### Setting the band gap of Al2CO (P-6m2) through the choice of pressure

At which pressure does the band gap of Al2CO (P-6m2) come to 2.198 eV, within 0.010 eV? This is determined with LDA in CP2K. Computations were restricted to 0, 3, 6 and 9 GPa.

The calculation at 0 GPa comes first and gives 2.035 eV.

The first run used an extreme setting and gave a value below the target, so only settings on one side remain. The next is 6 GPa, which gives 2.200 eV.

The target of 2.198 eV is thus met within tolerance, after two runs.